# Band gap among crystals that contain nitrogen

In this part we want to find which of 13 crystals that contain nitrogen has a band gap of 4.332 eV, within 0.200 eV. The band gap is calculated for one candidate at a time with G0W0@LDA in ABINIT 10.8.3. Before these calculations, the crystal structures had been relaxed with r2SCAN. To guide the search, the table shows the known mean atomic mass of each candidate.

| candidate | mean atomic mass (u) |
|---|---|
| GaAl3N4 (P3m1) | 25.8 |
| GaAlN2 (P3m1) | 31.2 |
| Al3InN4 (P3m1) | 31.5 |
| RbN3 (P4/mmm) | 31.9 |
| AlN (wurtzite) | 20.5 |
| CuBC4N4 (P-43m) | 17.8 |
| GaBN2 (P-4m2) | 27.1 |
| YGaN2 (P-4m2) | 46.7 |
| B2PN (P-4m2) | 16.7 |
| ScAl3N4 (P3m1) | 22.7 |
| AlBN2 (P3m1) | 16.5 |
| InAlN2 (P3m1) | 42.5 |
| NaN3 (C2/m) | 16.3 |

Our choice was guided by earlier results for crystals that contain nitrogen, where those with a higher mean atomic mass mostly have a smaller band gap.

1. We started with YGaN2, which gives 1.319 eV.
2. Since this is too low, the next candidate should have a lower mean atomic mass. We chose GaAlN2 (31.2 u) and got 4.355 eV.

Since this is within the tolerance of the target, we can stop here.